**Finding a crystal with a given maximum zone-centre phonon frequency without LO shift among crystals of space group P6_3mc**

Task: find which of 11 crystals of space group P6_3mc had a maximum zone-centre phonon frequency without LO shift of 187 cm⁻¹, within 9 cm⁻¹. The maximum zone-centre phonon frequency without LO shift was calculated with rev-vdW-DF2 in VASP 6.6.1, one candidate at a time.

Earlier calculations had given the volume per atom for every candidate. These values are listed below.

| candidate | volume per atom (Å³) |
|---|---|
| BiSCl | 28.013 |
| MoTeSe | 22.765 |
| WSeS | 19.210 |
| ReTeS | 20.661 |
| PbI2 | 42.480 |
| SnSeS | 24.788 |
| Al2TeSe | 28.234 |
| SbTeCl | 31.170 |
| LaTeCl | 33.220 |
| BiSeCl | 29.753 |
| BiTeCl | 33.004 |

Among crystals of space group P6_3mc, a larger volume per atom had mostly gone with a lower maximum zone-centre phonon frequency without LO shift in earlier results. The search was steered by this.

1. The search began with ReTeS. Result: 370 cm⁻¹.
2. Above target, so the search went to BiTeCl, whose volume per atom of 33.004 Å³ is larger. Result: 190 cm⁻¹.

The value fell within the tolerance, so the search ended with this crystal.